Here we have 14 crystals of space group I4/mmm. We want one whose density is 5.47 g/cm³, give or take 0.30 g/cm³. The runs use PBE in the unnamed code, one candidate at a time.

The mean atomic mass is already known for every candidate. The table lists it.

| candidate | mean atomic mass (u) |
|---|---|
| Sr3Be | 68.0 |
| KCd2 | 88.0 |
| K2Sb | 66.7 |
| CdW2 | 160.0 |
| WSi4B | 51.2 |
| Ga3In2 | 87.8 |
| YAl3N4 | 28.2 |
| SrSn2O3 | 62.2 |
| Si4F | 26.3 |
| Zr3S2 | 67.6 |
| SiC | 20.0 |
| Zn2Sn5N | 92.3 |
| GaB2 | 30.4 |
| Mo3H | 72.2 |

Earlier results hold a useful hint for crystals of space group I4/mmm. Those with a higher mean atomic mass tend to have a higher density. So the mean atomic mass guides the search.

The first candidate is Si4F. Its density comes out as 2.35 g/cm³. The result is too low. A crystal with a higher mean atomic mass should help. We choose SrSn2O3, at 62.2 u, and get 5.66 g/cm³. The result is close enough to 5.47 g/cm³, and the search stops here.